This section determines the biaxial strain in the (0001) plane at which CdH2O2 (P-3m1) attains a density of 4.84 g/cm³, within 0.01 g/cm³, using PBE+D3(BJ) calculations carried out in Quantum ESPRESSO. Calculations are available at -1, 0, +1 and +2 % and at no other settings.

The search opens with a run at 0 %, which gives 4.89 g/cm³. So far the result is too high. It is known that stretching a crystal usually lowers its density, and this points the search toward +2 %. The value there is 4.79 g/cm³. The linear estimate from the last two runs is about +1.0 %, and the nearest available setting, +1 %, yields 4.84 g/cm³. The target of 4.84 g/cm³ is thereby met within the tolerance, after three runs in all.

Each of the runs discussed so far appears in the table that follows, arranged in order of execution.

| strain (%) | density (g/cm³) |
|---|---|
| 0 | 4.89 |
| 2 | 4.79 |
| 1 | 4.84 |